**Finding the strain along [001] under uniaxial stress that gives In8NiAg3 (C2) the wanted volume per atom**

This search looks for the strain along [001] under uniaxial stress that gives In8NiAg3 (C2) a volume per atom of 20.826 Å³, within 0.005 Å³. All runs use PBEsol in VASP. Runs can only be done at the following settings: -1, -0.5, 0, +0.5 and +1 %.

Starting at 0 %, we get 20.764 Å³. Given that stretching a crystal usually gives it more volume, and with the last value too low, the search moves on to +0.5 %. That run gives 20.795 Å³. A linear estimate based on the last two runs lands at about +1.00 %. The run at the nearest setting, +1 %, gives 20.825 Å³. This is close enough to the target of 20.826 Å³, which ends the search after three runs.